Using the unnamed code with PBEsol, we look for the biaxial strain in the (001) plane at which the volume per atom of La2CoO4 (I4/mmm) comes to 13.21 Å³, to within 0.04 Å³. At settings other than -2.4, -1.2, 0, +1.2 and +2.4 %, no runs can be done.

A first calculation at 0 % returns 12.84 Å³. It is known that stretching a crystal usually gives it more volume. With the current value too low, that points to +2.4 %, and the run there gives 13.20 Å³. That meets the target of 13.21 Å³: +2.4 %, with 13.20 Å³, after two runs.